Calculations with PBEsol in SIESTA determine at which strain along [100] under uniaxial stress the volume per atom of ZrTi7Si8 (Pmmm) comes to 14.772 Å³ within 0.010 Å³. The available settings are limited to -1, 0, +1 and +2 %.

Our starting point is 0 %, with a result of 14.626 Å³. We know that stretching a crystal usually gives it more volume. As the present value is too low, the search continues with +1 % and obtains 14.695 Å³. A linear estimate from the last two runs places the target near +2.1 %. We run the closest available setting, +2 %, and obtain 14.767 Å³. The search therefore ends after three runs, since the result falls within the tolerance.

All runs from the procedure above appear in the following table in the order we carried them out.

| strain (%) | volume per atom (Å³) |
|---|---|
| 0 | 14.626 |
| 1 | 14.695 |
| 2 | 14.767 |